The task is to find, among 10 crystals of space group C2, a crystal whose formation energy is -1.6870 eV/atom, with a tolerance of 0.0600 eV/atom. Each candidate is calculated in turn using LDA in CP2K. Each candidate's volume per atom, known from earlier work of this kind, is given in the table that follows.

| candidate | volume per atom (Å³) |
|---|---|
| Mg3ZnSe2S2 | 23.082 |
| Mg5Al3 | 19.742 |
| Ga4N3F3 | 10.549 |
| Sc3Ga2InN6 | 10.637 |
| Al4N3F3 | 9.432 |
| Al2Ag2Se3S | 22.445 |
| CsRbLa2Si8 | 23.114 |
| SiGe2Sn3N8 | 12.309 |
| In4N3F3 | 13.770 |
| Sc3Al2InN6 | 10.232 |

Since earlier results for crystals of space group C2 show the formation energy mostly to be higher when the volume per atom is larger, the candidates are chosen with this in mind.

First, Ga4N3F3 is calculated, giving -1.3686 eV/atom. Since the value exceeds the target, the next candidate should have a smaller volume per atom. This is Al4N3F3, at 9.432 Å³, which yields -2.2655 eV/atom. Assuming a straight line through the last two results gives an estimated volume per atom of 10.152 Å³. Of the candidates still open, Sc3Al2InN6, with 10.232 Å³, is closest. It gives -1.6493 eV/atom. This crystal meets the requirement, and the search is complete.